### The volume per atom of HfW3S8 (P-6m2) as a function of biaxial strain in the (0001) plane

We searched for the biaxial strain in the (0001) plane that brought the volume per atom of HfW3S8 (P-6m2) to 17.337 Å³, to within 0.050 Å³, using PBE+D3(BJ) calculations in VASP. Only a fixed set of settings was available for the simulations: -3, -2, -1 and 0 %.

At 0 %, the starting point, the result was 18.258 Å³. With the current value too high, the search drew on a basic fact: stretching a crystal usually gives it more volume. Following it, the next run was made at -2 % and gave 17.637 Å³.

Drawing a straight line through the two latest results suggested about -3.0 %. The nearest setting, -3 %, gave 17.334 Å³. This matched 17.337 Å³ closely enough, and the search was complete.